Among 9 crystals with the wurtzite structure, the question is which has a mean nearest-neighbour distance of 2.6402 Å, within 0.0100 Å. To answer it, candidates are calculated in turn with Stillinger-Weber in LAMMPS 22 Jul 2025. For all candidates the mean atomic mass is known beforehand. The table below gives it.

| candidate | mean atomic mass (u) |
|---|---|
| ZnTe | 96.5 |
| HgSe | 139.8 |
| CdS | 72.2 |
| ZnS | 48.7 |
| CdSe | 95.7 |
| HgTe | 164.1 |
| ZnSe | 72.2 |
| HgS | 116.3 |
| CdTe | 120.0 |

Within crystals with the wurtzite structure, the mean nearest-neighbour distance has mostly been larger where the mean atomic mass is higher, according to earlier results. This rule, limited to crystals with the wurtzite structure, steers the choice of candidates.

The first candidate is CdTe, with a mean nearest-neighbour distance of 2.8037 Å. The value is too high. A lower mean atomic mass should help, so CdS (72.2 u) is next. Its result is 2.5266 Å. Joining the last two results by a straight line, the target falls at a mean atomic mass of roughly 91.8 u. Among those left, CdSe with 95.7 u is nearest, and its result is 2.6196 Å. A straight line through the last two results puts the target at a mean atomic mass of about 100.9 u. Of the candidates left, ZnTe comes nearest (96.5 u), and it gives 2.6418 Å. This crystal meets the target of 2.6402 Å, and the search stops after four runs.